This section concerns the strain along [1-100] under uniaxial stress needed for the volume per atom of Ga2InN3 (P3m1) to reach 13.19 Å³, within a tolerance of 0.02 Å³. I ran MACE-MPA-0 calculations in MACE at successive settings. Calculations can be carried out only at the following settings: -2.4, -1.2, 0, +1.2 and +2.4 %.

I started the search at -1.2 %, which gave 12.96 Å³.

The value obtained so far was too low. Since stretching a crystal usually gives it more volume, I chose 0 % as the next setting, which gave 13.03 Å³.

A straight line through the last two runs reaches the target at about +2.7 %. The nearest available setting is +2.4 %, which gave 13.20 Å³.

With this value inside the tolerance, I stopped the search after three runs in total.